The goal is the biaxial strain in its plane at which ZrHf2TiBr4N4 (single layer) has a band gap of 1.67 eV, to within 0.01 eV. Runs use r2SCAN in VASP. Settings available for runs: 0, +0.75, +1.5 and +2.25 %. Intermediate values are not covered.

We start at 0 % and obtain 1.77 eV. +0.75 % is tried next and gives 1.72 eV. It was the only direction left, because the first run used an extreme setting and its value was too high.

A straight line through the two latest runs hits the target near +1.50 %, so the next run is at +1.5 %. It gives 1.67 eV. This meets the target of 1.67 eV within tolerance, and the search ends after three runs in total.

The runs discussed on this page are summarised in the table below, in the order they were made.

| strain (%) | band gap (eV) |
|---|---|
| 0 | 1.77 |
| 0.75 | 1.72 |
| 1.5 | 1.67 |